Which of 11 crystals of four elements has a minimum direct gap of 0.4 eV, within 0.1 eV? The minimum direct gap is calculated for one candidate at a time with r2SCAN in VASP 6.6.1. The formation energy of each candidate has been calculated before. The table that follows reports these results.

| candidate | formation energy (eV/atom) |
|---|---|
| Sc3AlCd2O8 (R-3m) | −3.014 |
| SrTi2PbO6 (I-42m) | −3.033 |
| Al2GaInN4 (Cm) | −0.973 |
| Ca6P3Br2Cl (P31m) | −1.819 |
| Cu2HgGeS4 (I-42m) | −0.385 |
| YGa2BN4 (P3m1) | −0.583 |
| Al4GaP4N (Imm2) | −0.695 |
| Ca2HfTiO6 (P4/mmm) | −3.487 |
| AlBPN (R3m) | −0.429 |
| Cd5HgSe3S3 (P3m1) | −0.670 |
| Al2GaInP4 (Pm) | −0.578 |

Among crystals of four elements, a higher formation energy has in earlier results mostly gone together with a smaller minimum direct gap. The search draws on this tendency. A first calculation for Al4GaP4N gives a minimum direct gap of 1.0 eV. The value lies above the target. A higher formation energy is called for, and AlBPN, at −0.429 eV/atom, gives 2.1 eV. With AlBPN, the search moves away from the target. The formation energy clearly does not account for everything. We proceed nonetheless. Since the value is too high, the next candidate should have a higher formation energy. For Cu2HgGeS4 (−0.385 eV/atom), the result is 0.3 eV. This lies within the tolerance. This crystal is the one that was sought.